Searching crystals that contain germanium for a target band gap

Which of these 15 crystals that contain germanium has a band gap of 1.152 eV, within 0.100 eV? The band gap is calculated for one candidate at a time with HSE06@PBE in GPAW. The structures come from an earlier relaxation with PBE. The mean atomic mass of every candidate is already known and listed below.

| candidate | structure | mean atomic mass (u) |
|---|---|---|
| Cs2GeSnI6 | P4/m | 121.86 |
| K4Na4Si3GeAs8 | C2 | 50.23 |
| MgZnGeSnN4 | P1 | 42.13 |
| SiGe3Pb4C8 | I-4m2 | 73.18 |
| GeSnC14 | Amm2 | 22.47 |
| Zn4SiGeSn2O12 | R3 | 39.58 |
| CsRbGeF6 | P3m1 | 45.00 |
| ZrHfGe2S8 | P2 | 55.95 |
| Mg3ZnGe4O12 | C2 | 31.04 |
| Ge3SnO8 | C2/m | 38.72 |
| Ge3Sn3N8 | C2 | 49.01 |
| GeSnO4 | Imm2 | 42.56 |
| K4GeCS6 | P-62m | 36.12 |
| ZrSiGeS6 | P2 | 42.70 |
| Mg3CdGe4O8 | Pm | 37.74 |

Among crystals that contain germanium, a higher mean atomic mass has mostly gone with a smaller band gap in earlier results. That guides the choice here.

Candidate one is Ge3SnO8, which gives 2.604 eV.

Since the result is too high, we turn to ZrHfGe2S8, which has a higher mean atomic mass (55.95 u). It gives 2.119 eV.

That is above the target. A crystal with a higher mean atomic mass should help, so SiGe3Pb4C8 (73.18 u) is next, giving 1.177 eV.

This crystal meets the target, and we stop.